Take WS2 (P6_3/mmc). Which uniaxial strain along z gives it a width of the top valence band of 1.90 eV, to within 0.01 eV? We'll find out by running PBE+D3(BJ) in the unnamed code. We can't pick any setting we like. We can run at -3, -2.4, -1.8, -1.2, -0.6 and 0 %, and only there.

Let's begin at −1.8 %. We get 1.95 eV. That's too high. One run doesn't tell us which way to go. So we try −0.6 % next. It gives 1.90 eV. So the answer is −0.6 %, with 1.90 eV. We needed two runs to get there.